We look for a crystal with a work function of 3.706 eV within 0.040 eV among 11 films with (100) faces that contain aluminium. Each candidate gets its own r2SCAN calculation in VASP 6.6.1. We start from the mean nearest-neighbour distance of the candidates, which earlier calculations provide and the following table shows.

```
candidate,crystal structure,film,mean nearest-neighbour distance (Å)
MgAlB4(100),Immm,4.6 Å,1.908
NbAl3(100),I4/mmm,3.8 Å,2.644
AlCu3(100),Pmmn,8.3 Å,2.530
Al2Cu(100),I4/mcm,12.0 Å,2.487
Sc2AlSi2(100),P4/mbm,19.6 Å,2.550
Al6CuRu2(100),C2/m,16.7 Å,2.565
SrAl4(100),I4/mmm,11.0 Å,2.795
Al3Cu3Ru4(100),C2/m,14.5 Å,2.506
AlNi(100),C2/m,5.3 Å,2.434
AlWMo(100),I4mm,8.1 Å,2.615
Al2CoNi(100),P2_1,9.1 Å,2.368
```

For films with (100) faces that contain aluminium, earlier results link a larger mean nearest-neighbour distance mostly to a smaller work function. We pick candidates with this in mind. The search begins with Al6CuRu2(100) and obtains 3.990 eV. That is too high, so we take a crystal with a larger mean nearest-neighbour distance: NbAl3(100), with 2.644 Å. It gives 4.215 eV. This result for NbAl3(100) departs from the target despite its mean nearest-neighbour distance, so the rule of thumb has limits. The search goes on. We need a larger mean nearest-neighbour distance and take SrAl4(100), with 2.795 Å. It returns 3.690 eV. That matches the target 3.706 eV within the tolerance, and the search stops at this crystal after three runs.